# Finding a crystal with a set elastic constant C13 among crystals that contain caesium

This search runs through 14 crystals that contain caesium one by one. It stops at an elastic constant C13 of 46 GPa, within 2 GPa. All calculations use MACE-MPA-0 in MACE.

Known values of the mean nearest-neighbour distance, from earlier calculations, are as follows:

```
candidate,structure,mean nearest-neighbour distance (Å)
CsErSe4,P4/nbm,2.747
CsKNb2O6,P4/mmm,2.227
CsRbH2,R-3m,3.060
Cs2Zn3N2O,P6/mmm,2.445
CsRbCl2O6,R3m,1.835
CsCaI2Cl,P4/mmm,3.173
CsNb2BiO7,P4/mmm,2.140
CsLaBi,I4/mmm,3.618
Cs2K3CuTeO2,P-4m2,2.621
Cs2AuBiI6,P4/mmm,3.265
CsSe2O6,Fd-3m,2.032
Cs4TiSnI12,R-3m,3.157
CsPd2O3,R-3m,2.199
CsSnI2Cl,P4/mmm,3.221
```

Among crystals that contain caesium, a larger mean nearest-neighbour distance mostly goes with a lower elastic constant C13. Earlier results show this. The choice of candidate follows it. The first candidate is CsRbH2. Its elastic constant C13 comes out at 10 GPa. That is too low. The next candidate has a smaller mean nearest-neighbour distance: CsNb2BiO7, at 2.140 Å. It gives 46 GPa. This is the crystal that was looked for. The search took two runs.